**Searching crystals that contain sulfur for a target effective hole mass**

This page records a search among 9 crystals that contain sulfur for an effective hole mass of 0.281 mₑ, with a tolerance of 0.010 mₑ. Each candidate is calculated in turn with PBEsol in GPAW 26.7.0. The crystal structures were relaxed beforehand with rev-vdW-DF2.

From previous calculations, the band gap of each candidate is as follows.

| candidate | band gap (eV) |
|---|---|
| Pb4TeSe2S (Pm) | 0.34 |
| Sn4SeS3 (Pm) | 0.60 |
| Ge3SnSe3S (Pm) | 0.56 |
| GeSnSeS (Pm) | 0.70 |
| GaSBr (Pmmn) | 1.37 |
| GeSnS2 (Cc) | 0.98 |
| GeBi3SbS7 (P3m1) | 0.49 |
| WS2 (R3m) | 0.97 |
| Ga4TeSe2S (Cm) | 0.37 |

In earlier work on crystals that contain sulfur, the effective hole mass has generally been larger where the band gap is larger, so we pick candidates with that in mind. Starting with GeSnS2, the result is 0.412 mₑ. Too high, then, so we look for a smaller band gap and pick GeSnSeS (0.70 eV). The result is 0.497 mₑ. The result for GeSnSeS has moved away from the target, against the rule of thumb, so the band gap is clearly not all that counts. The search continues. Since the value is too high, a crystal with a smaller band gap comes next. That is Pb4TeSe2S, at 0.34 eV, and it yields 0.221 mₑ. The linear estimate from the last two results is a band gap of about 0.42 eV. The closest remaining candidate is Ga4TeSe2S, at 0.37 eV, which gives 0.280 mₑ. The result meets the target of 0.281 mₑ, so this is the crystal we wanted.